### Choice of pressure to reach a specified band gap for ZnCdF4 (Cmmm)

This section determines, by G0W0@PBE calculations in ABINIT 10.8.3, the pressure that brings the band gap of ZnCdF4 (Cmmm) to 6.21 eV with a tolerance of 0.01 eV. The geometries used here are not relaxed with the same method as the properties. They come from an earlier relaxation with PBEsol. The set of permitted settings is limited to 0, 3, 6, 9 and 12 GPa, and any run must use one of these.

Run one is made at 0 GPa and gives 6.04 eV.
The first run was made at one end of the range of settings, and its value came out too low. Only settings on one side of it therefore remain, so 6 GPa was run next, giving 6.17 eV.
The last two points, joined by a straight line, meet the target at around 7.8 GPa. Taking the nearest available setting, 9 GPa, the result is 6.21 eV.
With this the target of 6.21 eV is met to within tolerance, and no further runs are needed.